This section determines the thickness of a hydrogen-capped film with (11-20) faces at which GeSiC2 (R3m) attains a band gap of 2.427 eV, within 0.020 eV, using BLYP+D3 calculations carried out in SIESTA 5.4.2. The crystal structures had been relaxed beforehand with PBEsol. Calculations are available at 4.7, 6.3, 7.9 and 9.5 Å and at no other settings.

The first run, at 7.9 Å, gives 2.473 eV. Because one result cannot indicate the direction, and this one lies above the target, a second point at 6.3 Å is calculated. It comes out at 2.868 eV. Going in the opposite direction, to 9.5 Å, gives 2.426 eV, since the previous step had led the wrong way. The target of 2.427 eV is thereby met within the tolerance, after three runs in all.

In the table below, the runs are listed once more, in the order in which they were performed.

| thickness (Å) | band gap (eV) |
|---|---|
| 7.9 | 2.473 |
| 6.3 | 2.868 |
| 9.5 | 2.426 |